We sought, among 11 crystals that contain bismuth, a crystal with a Young's modulus of 134 GPa to within 4 GPa. Candidates were calculated one after another with PBEsol using the unnamed code.

The formation energy of each candidate, known from earlier calculations, is listed in the following table.

```
candidate    structure  formation energy (eV/atom)
BiVO4           P4/nbm                       -1.96
ScAlBi2O6        P-6m2                       -2.15
Mg2BiSb3O12       Cmm2                       -1.68
Bi2SeO2         I4/mmm                       -1.03
Ni2SnBi          P-3m1                       -0.17
Ba2NbBiO6       P4/mmm                       -2.41
MgBi2O6         Pmn2_1                       -1.19
Li4InAg2Bi         R3m                       -0.34
BaSrBiCl        P4/mmm                       -1.52
Ca6BiSbN2        Fm-3m                       -1.14
In2Ag3BiO6        C2/m                       -0.97
```

Earlier results for crystals that contain bismuth show that those with a higher formation energy mostly have a lower Young's modulus. This trend was used to guide the choice among the candidates. We began with Ni2SnBi, for which the Young's modulus is 129 GPa. Since the result is too low, Li4InAg2Bi, whose formation energy is lower at -0.34 eV/atom, was calculated next, giving 51 GPa. The result for Li4InAg2Bi runs counter to the rule of thumb, and the formation energy therefore cannot be the only consideration. As the result falls short of the target, we turned to a crystal with a lower formation energy, namely BaSrBiCl (-1.52 eV/atom), which yields 40 GPa. The outcome for BaSrBiCl does not follow the rule of thumb, suggesting that the formation energy accounts for only part of the variation. To raise the result, we selected a crystal with a lower formation energy: Ba2NbBiO6, at -2.41 eV/atom. Its calculation yields 158 GPa. Fitting a straight line to the last two points, the target corresponds to a formation energy near -2.23 eV/atom. ScAlBi2O6, at -2.15 eV/atom, is the nearest candidate left and yields 133 GPa. With the tolerance met, this crystal is identified as the one sought.